### BN (wurtzite): adjusting share of N replaced by P to reach a required lattice parameter c

In this example, runs with PET-OMAD-S in UPET are made at different settings of share of N replaced by P until the lattice parameter c of BN (wurtzite) lies within 0.080 Å of 4.596 Å. The setting can take only the values 0, 12.5, 50, 87.5 and 100 %, and each run uses one of these.

We begin at 12.5 %, which yields 4.365 Å. With the value below the target and no trend yet known, the next run is at 0 %. It yields 4.201 Å. The last step went the wrong way. The next run is therefore on the other side, at 50 %, and gives 4.766 Å. Thus no setting qualifies. The target of 4.596 Å is bracketed by 12.5 % and 50 %, adjacent in the list of settings, and both fall outside the tolerance. Closest: 50 %, with 4.766 Å. Linear interpolation between the two results: about 34 %.